One at a time, 13 crystals of space group P-3m1 that contain nitrogen are calculated with SevenNet-l3i5 in SevenNet until one has a Debye temperature of 481.63 K, within 8.00 K.

The table lists the known mean atomic mass of every candidate.

```
candidate   mean atomic mass (u)
ZrCrN2                      42.8
TiNb2N3                     45.9
Zr2TaC2N                    66.9
ZrMoN2                      53.8
WMoN2                       77.0
ZrWN2                       75.8
Zr2HfN3                     67.2
Zr3HfTi2N6                  52.7
Hf4Al2CN                    99.2
CrMo3N4                     49.5
TaNbN2                      75.5
Ta7CrN8                     89.4
CrMoN2                      44.0
```

Among crystals of space group P-3m1 that contain nitrogen, a higher mean atomic mass mostly goes with lower values of Debye temperature, according to earlier results. The search uses this.

1. Calculated first, CrMoN2 gives 613.80 K.
2. This is more than the target, which points toward a higher mean atomic mass. TaNbN2, with 75.5 u, gives 579.56 K.
3. This is above the target. A candidate with a higher mean atomic mass should help, and Hf4Al2CN has one, at 99.2 u. Its result is 326.01 K.
4. Linear estimate from the last two results: a mean atomic mass of about 84.7 u. Next is Ta7CrN8, nearest at 89.4 u, giving 478.71 K.

This crystal is the one looked for, found after four runs.